Searching over the biaxial strain in the (0001) plane for a chosen mean nearest-neighbour distance of Hf8C5 (R-3m)

To find the biaxial strain in the (0001) plane at which the mean nearest-neighbour distance of Hf8C5 (R-3m) comes to 2.252 Å (within 0.002 Å), I ran PBEsol calculations in GPAW 26.7.0. As for the grid, it covers -2, -1, 0, +1 and +2 % and nothing in between, since no other settings could be run.

At 0 %, the first calculation comes out at 2.261 Å.

The value so far is too high. Since stretching a crystal usually moves its atoms apart, the next setting to try is −1 %, which gave 2.252 Å.

With that, the target is met within tolerance and no further runs are needed.